Choosing the shear strain between [1-100] and [11-20] for a target mean nearest-neighbour distance in WMoN2 (P3m1)

For WMoN2 (P3m1), we search for the shear strain between [1-100] and [11-20] that gives a mean nearest-neighbour distance of 2.1541 Å, with a tolerance of 0.0007 Å. The calculations use r2SCAN in VASP 6.6.1. Runs can only be done at the following settings: 0, +1.5, +3 and +4.5 %.

At 0 %, our first calculation gives 2.1585 Å. The first run, at the outermost setting, gave a value that is too high. With that, the search can only move in one direction. Next comes +3 %, with a result of 2.1497 Å. A straight line through the last two runs reaches the target at about +1.5 %. The nearest setting available is +1.5 %, which gives 2.1543 Å. At +1.5 % the value is 2.1543 Å, which is close enough to 2.1541 Å. This took three runs.